The biaxial strain in the (001) plane at which Si5GeN8 (Pm) reaches a given volume per atom

This part of the data set asks at which biaxial strain in the (001) plane the volume per atom of Si5GeN8 (Pm) reaches 10.869 Å³, within 0.020 Å³. The answer comes from calculations with PBEsol in VASP. Calculations exist at -1.6, -0.8, 0, +0.8 and +1.6 %. Settings in between were not run.

The search starts at 0 %, where the result is 10.773 Å³.

The current value is too low, and stretching a crystal usually gives it more volume. The search therefore moves to +0.8 %, which gives 10.881 Å³.

That lies close enough to the target of 10.869 Å³, so no further runs are needed.